**Finding the biaxial strain in the (100) plane that gives ScTaO4 (Cmmm) the volume per atom we want**

Our goal here is a volume per atom of 11.44 Å³ for ScTaO4 (Cmmm), within 0.03 Å³. We vary the biaxial strain in the (100) plane and calculate each setting with PBEsol in VASP 6.6.1. Here the calculations cover -3, -2, -1 and 0 % and no other settings.

Running first at -1 %, we get 11.64 Å³.

Right now we are too high. Here the physics helps: stretching a crystal usually gives it more volume. That points us to -2 %, which gives 11.45 Å³.

We now hit 11.44 Å³ within the tolerance, which finishes the search after two runs.